**Solution sheet: pressure and the lattice parameter c of Hf3Nb3C4 (P3m1)**

For Hf3Nb3C4 (P3m1), the lattice parameter c should be 15.714 Å, within 0.020 Å. Which pressure gives this? r2SCAN calculations in VASP 6.6.1 are used to find out. Runs are possible only at 0, 4, 8, 12 and 16 GPa.

First run: 8 GPa. Result: 15.623 Å. The value so far is too low. We know that pressure usually shortens the lattice parameters. So the next setting is 0 GPa. It gives 15.794 Å. From the last two runs, a straight line puts the target at about 3.7 GPa. The nearest setting is 4 GPa. There we get 15.704 Å. This is within the tolerance of the target value. We stop here after three runs.